Which of 10 crystals that contain cadmium has a volume per atom of 27.0 Å³, within 0.6 Å³? The volume per atom is calculated with r2SCAN in VASP 6.6.1, one candidate at a time. Each candidate's mean atomic mass is already available. The table shows it:

<table>
<tr><th>candidate</th><th>structure</th><th>mean atomic mass (u)</th></tr>
<tr><td>Cd2Ru</td><td>P6/mmm</td><td>109</td></tr>
<tr><td>CdSe</td><td>zinc blende</td><td>96</td></tr>
<tr><td>CdO2</td><td>CdI2 type</td><td>48</td></tr>
<tr><td>Cd2SeS</td><td>P3m1</td><td>84</td></tr>
<tr><td>CdP2C</td><td>P-4m2</td><td>47</td></tr>
<tr><td>MgCdSe2</td><td>R-3m</td><td>74</td></tr>
<tr><td>Cd2O3</td><td>P-3m1</td><td>55</td></tr>
<tr><td>CdTe</td><td>R3m</td><td>120</td></tr>
<tr><td>NaCdCl3</td><td>cubic perovskite</td><td>48</td></tr>
<tr><td>ZnCdSe2</td><td>P-4m2</td><td>84</td></tr>
</table>

For crystals that contain cadmium, mean atomic mass and volume per atom mostly rise together in earlier results. A higher mean atomic mass thus points to a larger volume per atom. This rule is limited to crystals that contain cadmium. The search begins with CdSe. The result is 29.0 Å³. Since the result is too high, the next choice is Cd2SeS, with a lower mean atomic mass of 84 u. The calculation gives 27.2 Å³. This is within the tolerance. The search is complete.